At which strain along [1-100] under uniaxial stress does ZnSiN2 (P3m1) attain a mean nearest-neighbour distance of 1.7741 Å, to within 0.0004 Å? This was determined from PET-OMAD-S calculations performed with UPET. Calculations are available only at the following settings: -1.6, -0.8, 0, +0.8 and +1.6 %.

An initial calculation at 0 % yields 1.7811 Å. It is known that stretching a crystal usually moves its atoms apart. As the value so far was too high, the search moved to -0.8 %, where the result was 1.7772 Å.

A linear estimate from the last two results places the target near -1.44 %. At the closest available setting, -1.6 %, we obtain 1.7739 Å. The tolerance is thus satisfied, and the search terminates after three runs.